Which of these 8 crystals that contain copper has a longitudinal speed of sound of 5.8 km/s, within 0.1 km/s? We calculate the longitudinal speed of sound one candidate at a time with r2SCAN+rVV10 in the unnamed code.

Earlier calculations give the volume per atom of each candidate. The table below lists them.

| candidate | volume per atom (Å³) |
|---|---|
| In2CuAgSe4 (I-4) | 25.84 |
| TaCu3Te4 (P-43m) | 25.68 |
| Sr2CuTeO6 (I4/m) | 12.41 |
| AlInCu2O4 (P-3m1) | 11.64 |
| TaCu3S4 (P-43m) | 20.20 |
| Cu3AgO2 (R-3m) | 13.87 |
| GaCuSe2 (P-4m2) | 21.50 |
| InCuSe2 (I-42d) | 24.20 |

Earlier results for crystals that contain copper show that those with a larger volume per atom mostly have a lower longitudinal speed of sound. We use this to choose the next candidate.

The first candidate is InCuSe2, and its longitudinal speed of sound comes out as 4.1 km/s.

Below the target, so a smaller volume per atom is next: Cu3AgO2 with 13.87 Å³. Result: 4.0 km/s.

That run for Cu3AgO2 moved away from the target. Volume per atom does not settle it by itself, and we carry on. Since that is too low, we choose AlInCu2O4, with a smaller volume per atom of 11.64 Å³, and obtain 6.2 km/s.

A straight line through the last two results puts the target at a volume per atom of about 12.05 Å³. The nearest remaining candidate is Sr2CuTeO6, at 12.41 Å³, and it gives 5.9 km/s.

This is the crystal we were after, found after four runs.